For BaO (NiAs type), the pressure is sought that yields a volume per atom of 17.536 Å³, with a tolerance of 0.100 Å³. Answers are obtained from PBEsol calculations carried out with VASP. Runs could be performed exclusively at 0, 4, 8, 12 and 16 GPa, and no intermediate settings were considered.

An initial calculation at 0 GPa yields 19.861 Å³.

The current value is too high. As pressure lowers the volume per atom, the appropriate next setting is 4 GPa, for which the calculation returned 18.943 Å³.

The straight line through the preceding two runs meets the target at roughly 10.1 GPa. At the nearest available setting, 12 GPa, the result is 17.603 Å³.

This value lies within the tolerance, and the search therefore ends after three runs.

The runs described above are listed below in the order in which they were carried out.

| pressure (GPa) | volume per atom (Å³) |
|---|---|
| 0 | 19.861 |
| 4 | 18.943 |
| 12 | 17.603 |